Among 14 crystals of space group R3m, we look for a density of 6.5 g/cm³, allowing a tolerance of 0.1 g/cm³. The density is computed with LDA in SIESTA, one candidate at a time.

Each candidate's mean atomic mass is available beforehand and is shown below.

| candidate | mean atomic mass (u) |
|---|---|
| AlGaSbAs | 73.3 |
| AlInSbAs | 84.6 |
| Ga4InSbP4 | 63.9 |
| Hf2Si3C5 | 50.1 |
| ZnFeTe2 | 94.1 |
| Ti2BrN2Cl | 39.9 |
| TiSiC2 | 25.0 |
| Si7Sn | 39.4 |
| Al4GaN5 | 24.8 |
| GeSb2Te3Se | 111.1 |
| InCdAsS | 83.6 |
| Zn5Te2SeS2 | 72.5 |
| GaAsTeSe2 | 86.0 |
| Bi3Sb5 | 154.5 |

For crystals of space group R3m, earlier results indicate that the density is mostly higher when the mean atomic mass is higher. The search makes use of this.

1. We start with GaAsTeSe2, which gives 6.1 g/cm³.
2. Because this is too low, the search moves to ZnFeTe2, a crystal with a higher mean atomic mass of 94.1 u. Its result is 6.1 g/cm³.
3. The value falls short of the target, so we turn to a higher mean atomic mass and calculate GeSb2Te3Se (111.1 u), which yields 6.5 g/cm³.

With this result, the crystal sought has been found, after three runs in total.